# Uniaxial stress of SrTiO3 (cubic perovskite) as a function of strain along [110] under uniaxial stress

A target uniaxial stress of -6.35 GPa, with a tolerance of 0.60 GPa, is set for SrTiO3 (cubic perovskite). The required strain along [110] under uniaxial stress is located by calculations with PBEsol in the unnamed plane-wave code. No settings other than -2, -1, +1 and +2 % can be used for runs.

A value of 5.58 GPa results from the initial run at +2 %. Because more stretching needs more tensile stress, and the value so far is too high, the search was moved to -1 %. A value of -2.93 GPa was found.

A linear estimate from the last two runs places the target at about -2.2 %. The run is made at -2 %, the nearest available setting, and gives -5.99 GPa. The tolerance is met, and the search is concluded after three runs.